## Searching crystals that contain hafnium for a chosen formation energy

The task: find, among 12 crystals that contain hafnium, a crystal whose formation energy comes within 0.100 eV/atom of −1.770 eV/atom. The unnamed code computes one candidate after the other with r2SCAN+rVV10.

Each candidate's mean nearest-neighbour distance comes from earlier calculations and appears in the table below.

```
candidate           mean nearest-neighbour distance (Å)
Hf2CS2 (I4/mmm)                                    2.37
Zr2Hf3Se10 (P-3m1)                                 2.68
Y2HfSiO7 (Cm)                                      1.85
HfTiSi2Ge2 (F222)                                  2.62
HfCdO3 (R-3)                                       2.08
HfGe2SnO6 (P4/mmm)                                 2.17
HfAl2PbO6 (R32)                                    1.97
Zr3HfSe12 (Cm)                                     2.54
HfPdSe4 (P2/m)                                     2.57
HfFe3 (R-3m)                                       2.52
HfCo3 (R-3m)                                       2.49
HfTiTe2Se2 (P3m1)                                  2.68
```

Among crystals that contain hafnium, a larger mean nearest-neighbour distance mostly goes with a higher formation energy, according to earlier results. The search uses this to pick its next candidate.

Y2HfSiO7 goes first, with a formation energy of −3.642 eV/atom.

Since the value lies below the target, we choose Hf2CS2 for its larger mean nearest-neighbour distance, 2.37 Å. Its result is −1.060 eV/atom.

A linear estimate from the last two results points to a mean nearest-neighbour distance near 2.23 Å. The closest candidate left is HfGe2SnO6, at 2.17 Å, which yields −1.712 eV/atom.

This crystal fits the target, and the search finishes after three runs.